### Matching a required energy above the bulk within a set of sheets that contain copper

Among 12 sheets that contain copper, a crystal with an energy above the bulk of 0.308 J/m² (tolerance 0.020 J/m²) was sought. Each candidate was calculated in turn with PBE+D3(BJ) in VASP.

Earlier calculations had given the following values of layer spacing for the candidates.

| candidate | form | layer spacing (Å) |
|---|---|---|
| CuTeBr | 2 layers | 5.5662 |
| Cu3Bi2 | 2 layers | 7.2258 |
| Mg3CuCl8 | 2 layers | 5.8422 |
| Cu2TeSe2S2 | 2 layers | 5.4514 |
| CuTe | 3 layers | 6.8049 |
| Cu2Sb2Se5 | 2 layers | 15.0887 |
| CuAuO4F2 | 2 layers | 4.2326 |
| LiHf2CuSe5 | 2 layers | 6.3351 |
| Ni3CuI8 | 2 layers | 6.4407 |
| CuAgI2 | 2 layers | 6.2104 |
| LiCuBr2 | 4 layers | 5.2102 |
| Al2CuS4 | 2 layers | 11.8907 |

Earlier results for sheets that contain copper showed that those with a larger layer spacing mostly had a higher energy above the bulk. This trend was used to choose the next candidate.

A first calculation for CuTe returned 0.586 J/m². Too high. The next candidate, CuAuO4F2, had a smaller layer spacing (4.2326 Å) and gave 0.270 J/m². The last two results, joined by a straight line, indicated a layer spacing of roughly 4.5419 Å. The next candidate was LiCuBr2 (5.2102 Å), giving 0.305 J/m². The result met the target of 0.308 J/m² within the tolerance, so this was the crystal being sought.